The target is a minimum direct gap of 4.89 eV for Cs2LiYCl6 (Fm-3m), within 0.01 eV, and the setting to find is the pressure. The runs used PBE in Quantum ESPRESSO 7.5. We can only run the calculations at 0, 1.5, 3 and 6 GPa.

I started at 0 GPa, which gives 4.95 eV.

With the first run at the limit of the range giving a value that was too high, every remaining setting lies on one side of it. Next in line was 3 GPa, which gave 4.89 eV.

That is within the tolerance of the target, so the search ends here.